We have 11 crystals with the zinc-blende structure and want one with a density of 4.126 g/cm³, within 0.100 g/cm³. The density is calculated for one candidate at a time, with RPBE+D3 using VASP.

We start from the mean atomic mass, which is known for all candidates. It is listed here:

```
candidate  mean atomic mass (u)
ZnSe                         72
LiBr                         43
GaP                          50
GaSb                         96
InP                          73
AlAs                         51
HgS                         116
InN                          64
ZnS                          49
InSb                        118
AlP                          29
```

Among crystals with the zinc-blende structure, earlier results show a general pattern: where the mean atomic mass is higher, the density is mostly higher as well. This helps guide the search.

The search starts with InN, which gives 6.631 g/cm³. This is too high, so a crystal with a lower mean atomic mass comes next: LiBr, with 43 u. It gives 2.892 g/cm³. A straight line through the last two results puts the target at a mean atomic mass of about 50 u. Of the remaining candidates, GaP comes nearest, with 50 u, and gives 4.058 g/cm³. This matches the target within the tolerance, so this crystal is the one we were looking for.